### Screening crystals of space group C2/m for a target minimum direct gap

Which crystal should we pick? The candidates are 9 crystals of space group C2/m. The goal is a minimum direct gap of 5.755 eV, within 0.200 eV. We compute the minimum direct gap of each candidate separately, with r2SCAN+D3(BJ) in GPAW 26.7.0.

Each candidate's mean nearest-neighbour distance is known from earlier calculations. The table lists them.

```
candidate  mean nearest-neighbour distance (Å)
InCuCl4                                  2.511
InCuI4                                   2.872
AlCl3                                    2.321
InCuBr4                                  2.657
SiI3                                     2.422
NbBr4                                    2.534
CaMg2Cl6                                 2.519
AlTe                                     2.603
Hf2SnS6                                  2.525
```

We can use a trend seen in crystals of space group C2/m. Those with a larger mean nearest-neighbour distance mostly have a smaller minimum direct gap.

1. Our first calculation is for InCuBr4. It gives 0.758 eV.
2. Since the value is too low, a crystal with a smaller mean nearest-neighbour distance is chosen next. This is SiI3, with 2.422 Å, and it gives 3.049 eV.
3. To bring the value up, the next candidate has a smaller mean nearest-neighbour distance: AlCl3 (2.321 Å). The result is 5.858 eV.

So this is the crystal that matches the target of 5.755 eV. The search ends.